The pressure at which Mg2AsBr (R3m) reaches a target change in volume per atom

We look for the pressure at which the change in volume per atom of Mg2AsBr (R3m) reaches −7.08 % within 0.70 %, and answer this with vdW-DF-cx calculations in SIESTA. Calculations are possible at 2, 4, 6 and 8 GPa and at no intermediate or further settings.

At 6 GPa, the first run yields −16.36 %.

This lies below the target, and a single run does not show which way to go, so we make a second run at 4 GPa, which gives −12.12 %.

A linear estimate from the last two runs places the target near 1.6 GPa. We run at 2 GPa, the closest setting available, and obtain −6.88 %.

This is close enough to the target of −7.08 %, which ends the search after three runs.